The aim is to identify, among 11 crystals that contain zinc, a crystal whose effective electron mass is 0.24 mₑ within 0.01 mₑ. Calculations with PBEsol+D3 in GPAW are performed on one candidate at a time. Prior to these calculations, the structures were relaxed with PBE.

Previous calculations have established the band gap of each candidate, and these values are summarized in the table.

```
candidate      structure  band gap (eV)
Zn2CdTe3            P3m1           0.63
Zn3CdTe2Se2        P-4m2           0.63
Zn2SiGeN4             Pc           2.42
MgZnCdTe3           P3m1           0.82
Zn2BeTeS2           Imm2           1.28
MgZn3Si2Ge2N8         P1           2.69
Zn2Al2GaInO8          Pm           1.68
MgZn2TeS2           Imm2           0.99
ZnSnO3              C2/m           0.56
Zn4TeSe3           P-43m           0.88
CaZn3S4             Amm2           1.85
```

For crystals that contain zinc, the band gap and the effective electron mass have been found to rise together in most cases, which informs the selection of the next candidate. The first calculation concerns MgZn2TeS2 and yields an effective electron mass of 0.16 mₑ. This result is too low, so a crystal with a larger band gap is taken next: Zn2Al2GaInO8, whose band gap is 1.68 eV. It gives 0.24 mₑ. This crystal thus satisfies the condition of the search, which ends here.